What number of layers puts the band gap of PbI2 (P6_3mc) at 2.247 eV? Within 0.010 eV is good enough. We try settings one by one with PBEsol+D3 in GPAW. We didn't relax the structures in this step. They'd been relaxed with r2SCAN+D3(BJ) before. Runs are possible at 1, 2, 3 and 4 layers. That's the full list.

First run: 1 layer. Result: 2.542 eV. Too high at the extreme setting. So we can drop that end and look only the other way. 3 layers is next. The result is 2.306 eV. Right direction, too small a step. Next is 4 layers. Result: 2.242 eV. This one is within the tolerance. So we are finished. It took three runs.